Step by step: reaching a chosen mean nearest-neighbour distance in ZrN (rock salt) by changing the biaxial strain in the (111) plane

We want to find the biaxial strain in the (111) plane at which ZrN (rock salt) has a mean nearest-neighbour distance of 2.257 Å, allowing 0.001 Å either way. Each run is a calculation with PBEsol in the unnamed plane-wave code. Runs are available at -2.4, -1.6, -0.8 and 0 % and at no other settings.

To begin, we try 0 %. The result is 2.276 Å. It helps to recall that stretching a crystal usually moves its atoms apart. With the value too high, this points us toward −1.6 %, which gives 2.264 Å. A linear estimate from the last two runs points to about −2.53 %. The nearest setting available is −2.4 %, and there the result is 2.257 Å. This lies within the tolerance, so we are done.

It helps to collect all the runs in one place, so the table below gives them in the order they were made.

```
strain (%)  mean nearest-neighbour distance (Å)
0                                         2.276
−1.6                                      2.264
−2.4                                      2.257
```